### Solving for share of Ti replaced by Ge: the lattice parameter a of TiO2 (P6_3/mmc)

For TiO2 (P6_3/mmc), we search for the share of Ti replaced by Ge at which the lattice parameter a equals 5.943 Å within 0.010 Å. All runs use MACE-MPA-0 in MACE. The set of possible settings consists of 0, 25, 50, 75 and 100 % and nothing in between.

A first run at 25 % returns 5.883 Å. This falls short of the target, and one point cannot tell the direction. A second run at 75 % gives 5.733 Å.

A straight line through the last two runs reaches the target at about 5 %. The nearest available setting, 0 %, gives 5.938 Å. The result meets the target 5.943 Å within the tolerance, and we stop here after three runs.

Below, the runs appear in the order in which we perform them.

```
share replaced (%)  a (Å)
25                  5.883
75                  5.733
0                   5.938
```